## Finding the biaxial strain in the (110) plane at which ScAlN2 (P4/mmm) reaches a given volume per atom

At which biaxial strain in the (110) plane does the volume per atom of ScAlN2 (P4/mmm) come to 10.182 Å³, to within 0.020 Å³? We answer this question with PBEsol calculations in VASP 6.6.1. Runs may be carried out at -1.6, -0.8, 0, +0.8 and +1.6 %, and at no other settings.

We begin at 0 %, which yields 9.948 Å³. Because stretching a crystal usually gives it more volume, a result that is too low tells us on which side of the current setting to look. The next run uses +0.8 % and yields 10.059 Å³. A straight line through the last two runs reaches the target at about +1.69 %. The nearest available setting is +1.6 %, which gives 10.173 Å³. This value is close enough to 10.182 Å³, and the search is complete after three runs.